**Finding the strain along [001] under uniaxial stress at which Sr2HfTiO6 (P4/mmm) reaches a target density**

The aim is the strain along [001] under uniaxial stress at which Sr2HfTiO6 (P4/mmm) has a density of 6.45 g/cm³, to within 0.01 g/cm³. Calculations use PBEsol in Quantum ESPRESSO. The choice is limited to -1.2, 0, +1.2 and +2.4 %, since calculations are possible at these settings and at no others.

At +2.4 %, the first calculation gives 6.35 g/cm³.
It is known that stretching a crystal usually lowers its density. Because the current value is too low, the next run used +1.2 % and obtained 6.40 g/cm³.
Drawing a straight line through the last two results puts the target near 0.0 %. The run at 0 %, the nearest setting, gives 6.45 g/cm³.
That result is within the tolerance, and the search stops after three runs.